### ZrHfSiGeO8 (I-4m2): density as a function of strain along [110] under uniaxial stress

The aim was to find the strain along [110] under uniaxial stress at which the density of ZrHfSiGeO8 (I-4m2) reached 5.929 g/cm³, within 0.005 g/cm³. This was determined by calculations with PBE in VASP 6.6.1. No settings other than -3, -1.5, 0, +1.5 and +3 % could be used for the runs.

Starting at -3 %, the calculation gave a value of 6.035 g/cm³.
The current value was too high, and because stretching a crystal usually lowers its density, the search turned to the side this implied. At 0 % the result was 5.981 g/cm³.
A linear estimate put the target at approximately +2.9 %. The closest setting that could be used was +3 %, where the result was 5.930 g/cm³.
This met the target of 5.929 g/cm³ within the tolerance, and no further runs were made.